### Finding the biaxial strain in the (001) plane that gives ZnSnP2 (I-42d) the wanted density

The task here is to find the biaxial strain in the (001) plane at which ZnSnP2 (I-42d) has a density of 4.555 g/cm³, allowing 0.009 g/cm³ either way. The calculations use PET-MAD-S 1.6 in UPET. The settings at which I am able to carry out runs are -2, -1, 0, +1 and +2 %.

The first run, at -2 %, gives 4.603 g/cm³. My result is too high at this point. Since stretching a crystal usually lowers its density, the next setting should be 0 %. It gives 4.504 g/cm³. From the last two runs, a straight line suggests about -1.0 %. I take -1 %, the nearest available setting, which gives 4.553 g/cm³. This result lies within the tolerance of the target value, so no further run is needed.